The question here is which biaxial strain in the (10-10) plane brings the minimum optical phonon frequency of ScInN2 (R-3m) to 120.4 cm⁻¹ within 2.0 cm⁻¹, and we address it with PBE in VASP. Runs were possible at -2, -1, 0, +1 and +2 % and at no other settings, which limits the question to these points.

The search opens with a run at 0 %, which gives 124.1 cm⁻¹. The value is too high. Because one run cannot indicate the direction, a second one at +2 % is needed, and it gives 101.9 cm⁻¹. Since the target falls between the values at 0 % and +2 %, we try +1 %, which lies in between, and obtain 113.9 cm⁻¹. Neither 0 % nor +1 % meets the target within the tolerance, even though these neighbouring settings give results on either side of 120.4 cm⁻¹. The smaller deviation belongs to 0 %, which gives 124.1 cm⁻¹, while a straight line between the two results reaches the target near +0.4 %.